## Finding the thickness of a film with (100) faces at which WO2 (rutile) reaches a target density of states near the Fermi level

Find the thickness of a film with (100) faces at which WO2 (rutile) has a density of states near the Fermi level of 0.32 states/eV per atom, within 0.01 states/eV per atom. The runs use WC in SIESTA 5.4.2. Runs are possible only at 5, 7.5, 10 and 12.5 Å.

At 12.5 Å, the first run gives 0.28 states/eV per atom. Too low already at the end setting: this leaves only the settings on one side. Trying 7.5 Å next gives 0.36 states/eV per atom.

The results at 7.5 Å and 12.5 Å bracket the target. The next run is at 10 Å, in between, and gives 0.32 states/eV per atom. This is within the tolerance, and the search stops here, after three runs.